Using PBE in Quantum ESPRESSO, the surface energy is calculated for one candidate after another, in order to find which of 11 films with (110) faces reaches 1.959 J/m² within 0.080 J/m².

Earlier calculations provide the mean nearest-neighbour distance for every candidate, as shown below.

```
candidate     crystal structure   film  mean nearest-neighbour distance (Å)
Pb6SeS5(110)               P2/m  3.7 Å                                2.653
NbP(110)                 I4_1md  5.9 Å                                2.471
Na2HgO2(110)             I4/mmm  7.4 Å                                2.129
PbBi(110)                P4/mmm  7.5 Å                                3.448
ZrTiSi4(110)               F222  8.6 Å                                2.545
CsAu(110)             CsCl type  6.2 Å                                3.639
Mn2ZnAl(110)             P4/mmm  7.7 Å                                2.608
Mn2RuSi(110)              F-43m  4.1 Å                                2.494
Fe2NiRu(110)             P4/mmm  6.3 Å                                2.479
SrTe(110)             rock salt  9.5 Å                                3.241
Rb2BrCl(110)             P4/mmm  5.8 Å                                3.398
```

The choice is guided by earlier results for films with (110) faces: where the mean nearest-neighbour distance is larger, the surface energy mostly takes a smaller value. For Mn2ZnAl(110), the first candidate, the calculation gives 1.733 J/m². The value is too low. Taking Fe2NiRu(110) next, whose mean nearest-neighbour distance is 2.479 Å and thus smaller, gives 2.093 J/m². A straight line through the last two results puts the target at a mean nearest-neighbour distance of about 2.527 Å. Of the crystals left, ZrTiSi4(110) comes nearest, with 2.545 Å. It gives 1.981 J/m². This crystal is therefore the one sought, and the search ends.